The question is which of 13 films that contain silicon has an electron affinity of 3.730 eV. A tolerance of 0.070 eV is allowed. Each candidate is calculated one at a time with r2SCAN in VASP. The crystal structures were relaxed beforehand with PBE. The band gap of every candidate is known from earlier calculations. It is shown below.

```
candidate,crystal structure,film,band gap (eV)
Si5PbC6(10-10),P31m,14.4 Å,1.809
Si4SO7(110),–,"12 Å, S at the surface",3.556
Si2Ge2SnC(010),Cm,7.4 Å,0.397
SiC(110),zinc blende,"14.0 Å, H-capped",2.048
HfSiO4(110),I4_1/amd,11.7 Å,5.053
WSiC2(11-20),R3m,6.2 Å,0.164
SiSn(100),Pmm2,"14.9 Å, H-capped",0.945
Si4GeC3(010),Cm,6.4 Å,0.811
Si3Sn(11-20),P3m1,"10.1 Å, H-capped",1.347
Si2GeSn(11-20),P3m1,"8.2 Å, H-capped",1.635
SnGeSiC(11-20),P3m1,7.5 Å,0.332
TiSiO4(100),Cmmm,12.6 Å,1.734
Si2C(100),Imm2,9.7 Å,0.663
```

For films that contain silicon, band gaps and electron affinities mostly move in opposite directions in earlier results. So a larger band gap points to a smaller electron affinity. The choice follows this rule.

The search begins with TiSiO4(100). It gives 6.247 eV. This is too high. So a crystal with a larger band gap comes next. That is HfSiO4(110), with a band gap of 5.053 eV. It gives 3.209 eV. The value falls short of the target. We pick a smaller band gap. Si4SO7(110) has 3.556 eV and yields 3.860 eV. Final step: no candidate qualifies. The results so far call for a band gap between 3.556 eV and 5.053 eV. The search rule points to the same range. None of the candidates not yet tried lies there. Of all three runs, the closest result was 3.860 eV, for Si4SO7(110).